At which pressure does the density of MoSbBr (P-6m2) come to 7.907 g/cm³? We accept results within 0.020 g/cm³. The calculations use PBE+D3(BJ) in VASP 6.6.1. The runs are limited to 0, 1, 2 and 3 GPa.

We begin with a run at 0 GPa. It gives 7.629 g/cm³. It is known that pressure raises the density. The current value is too low, so the next setting was 1 GPa. This run gave 7.780 g/cm³. The last two runs give a linear estimate of about 1.8 GPa. The nearest available setting is 2 GPa. It gives 7.915 g/cm³. This is within the tolerance of the target, so the search ends.